### Selection of a crystal by maximum zone-centre phonon frequency without LO shift from crystals that contain cadmium

The question is which of 9 crystals that contain cadmium has a maximum zone-centre phonon frequency without LO shift of 165.1 cm⁻¹, within 10.0 cm⁻¹. The maximum zone-centre phonon frequency without LO shift is calculated with PBE in VASP, one candidate at a time.

Values of the mean nearest-neighbour distance from earlier calculations are available for all candidates and are given in the table.

\begin{tabular}{lr}
\hline
candidate & mean nearest-neighbour distance (Å) \\
\hline
Mg2Cd2TeS3 (P3m1) & 2.54 \\
Al2CdSe4 (spinel) & 2.60 \\
MgCdPb2O4 (Pm) & 2.10 \\
CdHBrO (P6\_3mc) & 1.79 \\
ZnCdSe2 (P3m1) & 2.54 \\
CdS2 (Pa-3) & 2.30 \\
Zn3Cd2TeS4 (R3m) & 2.45 \\
ZnCd3HgTe5 (R3m) & 2.81 \\
NbAlCd2S6 (R3) & 2.41 \\
\hline
\end{tabular}

The choice was guided by earlier results for crystals that contain cadmium, in which a larger mean nearest-neighbour distance usually accompanied a lower maximum zone-centre phonon frequency without LO shift. The initial candidate, ZnCdSe2, has a calculated maximum zone-centre phonon frequency without LO shift of 195.2 cm⁻¹. The result lies above the target, and the search moves to a larger mean nearest-neighbour distance. For Al2CdSe4 (2.60 Å) the calculation yields 354.3 cm⁻¹. The result for Al2CdSe4 moved away from the target, contrary to the rule of thumb, which shows that the mean nearest-neighbour distance is not the only factor. As the value is above the target, ZnCd3HgTe5 is chosen next for its larger mean nearest-neighbour distance of 2.81 Å, and it gives 171.2 cm⁻¹. Its result meets the target of 165.1 cm⁻¹ within the tolerance, which identifies it as the crystal sought.